Which of these 13 crystals of three elements has a maximum zone-centre phonon frequency without LO shift of 158.3 cm⁻¹, within 20.0 cm⁻¹? To find out, we calculate the maximum zone-centre phonon frequency without LO shift candidate by candidate, with MACE-MPA-0 in MACE.

Before starting, it helps to recall the bulk modulus of the candidates, known from earlier calculations:

| candidate | structure | bulk modulus (GPa) |
|---|---|---|
| Ga6Sb5As | Cm | 49.1 |
| Zr2VN3 | I4/mmm | 237.5 |
| HfCrC2 | R-3m | 267.8 |
| Pb5SeS4 | C2/m | 48.4 |
| In2CN | R-3m | 108.7 |
| CoCuSi2 | Pmc2_1 | 141.2 |
| TiSiO4 | Pmc2_1 | 13.3 |
| ZrTaB2 | P4/mmm | 222.6 |
| HfSnTe4 | I-4 | 9.9 |
| ThCr2Ge2 | I4/mmm | 105.8 |
| ScInO3 | Cc | 150.6 |
| VCoAs2 | Pmn2_1 | 129.1 |
| SnPb6Se7 | I4/mmm | 43.9 |

To choose among the candidates, we use a trend seen in earlier results for crystals of three elements: those with a higher bulk modulus mostly show a higher maximum zone-centre phonon frequency without LO shift.

The first candidate is CoCuSi2, and its maximum zone-centre phonon frequency without LO shift comes out as 343.1 cm⁻¹. This is too high, so we turn to a crystal with a lower bulk modulus: In2CN, whose bulk modulus is 108.7 GPa. It gives 440.5 cm⁻¹. For In2CN, the value went the wrong way, contrary to the rule of thumb. The bulk modulus evidently does not decide everything, and the search goes on. Since the value is too high, the next candidate should have a lower bulk modulus. We take TiSiO4, with 13.3 GPa, which gives 1068.0 cm⁻¹. The result for TiSiO4 moved away from the target, against the rule of thumb, so the bulk modulus is not all that counts. We continue the search. Since the value is too high, the next candidate should have a lower bulk modulus. We take HfSnTe4, with 9.9 GPa, which gives 165.7 cm⁻¹. This crystal is the one we were looking for, so the search ends here.